## Tuning the volume per atom of BaSrHf2O6 (P4/mmm) by strain along [001] under uniaxial stress

Calculations with PBE in VASP were used to locate the strain along [001] under uniaxial stress at which the volume per atom of BaSrHf2O6 (P4/mmm) came to 14.37 Å³, within 0.01 Å³. Only the settings -1, -0.5, 0, +0.5 and +1 % were available for the calculations.

A first calculation was performed at +0.5 % and yielded 14.50 Å³.

It is known that stretching a crystal usually gives it more volume. As the current value was too high, -0.5 % was tried next and yielded 14.41 Å³.

Drawing a straight line through the last two points gave an estimate of about -0.94 %. The nearest available setting was -1 %, which gave 14.37 Å³.

The target of 14.37 Å³ was thus met within the tolerance, and no further runs were made.